PBEsol calculations in the unnamed code locate the biaxial strain in the (0001) plane that gives SiC (P3m1) a mean nearest-neighbour distance of 1.85 Å, within 0.01 Å. We can run calculations only at -2.4, -1.2, 0, +1.2 and +2.4 %.

The search begins at 0 %, which gives 1.88 Å.
The current result is too high, and stretching a crystal usually moves its atoms apart. The search therefore tries -2.4 % next and obtains 1.85 Å.
That result meets the tolerance, and the search ends after two runs.